Finding the biaxial strain in the (001) plane that gives ZrSi2SnO8 (Immm) the wanted density

Our question is this: which biaxial strain in the (001) plane brings the density of ZrSi2SnO8 (Immm) to 5.46 g/cm³, to within 0.02 g/cm³? To find out, we run calculations with PBEsol in SIESTA. We can only run the calculations at the following settings: -4.5, -3, -1.5 and 0 %. Values in between are not available.

Our first run is at 0 %. It gives 5.32 g/cm³.

The current result is too low. We can use what we know, namely that stretching a crystal usually lowers its density, to pick -1.5 % as the next setting. It gives 5.47 g/cm³.

That is close enough to the target of 5.46 g/cm³, so the search stops here after two runs.